Matching a set bulk modulus within a group of crystals of space group R3c

Which of 12 crystals of space group R3c has a bulk modulus of 79.21 GPa, within 4.00 GPa? We calculate the bulk modulus for one candidate at a time. Each run uses MACE-MPA-0 in MACE 0.3.16. The table below lists the formation energy of each candidate from earlier calculations.

| candidate | formation energy (eV/atom) |
|---|---|
| YInO3 | -2.68 |
| NaNbO3 | -2.59 |
| LuGaO3 | -2.87 |
| ZrCdO3 | -2.55 |
| MgHfO3 | -3.34 |
| ScAlO3 | -3.39 |
| AlInS3 | -0.74 |
| ZnSiO3 | -2.15 |
| ScGaO3 | -2.80 |
| ScInO3 | -2.68 |
| ScInC3N6 | -0.43 |
| AlInC3N6 | -0.28 |

For crystals of space group R3c, earlier results link two properties. A higher formation energy mostly comes with a lower bulk modulus. We pick candidates with this in mind.

We start with ScGaO3. The result is 168.63 GPa.

The last result is too high. We therefore try AlInS3, whose formation energy of -0.74 eV/atom is higher. This gives 80.67 GPa.

This crystal meets the tolerance. The search ends after two runs.